The question here is the biaxial strain in the (001) plane at which NbWSi4 (P2_1/m) attains a density of 7.561 g/cm³, within 0.020 g/cm³, and it is answered by calculations with MACE-MPA-0 in MACE. Runs could be performed at -1.2, 0, +1.2 and +2.4 % and at no other settings.

The search begins at 0 %, which gives 7.705 g/cm³. Here the value was too high, and stretching a crystal usually lowers its density. The next setting chosen on that basis was +1.2 %, giving 7.569 g/cm³. Since this is within the tolerance of the target value, the search was complete after two runs.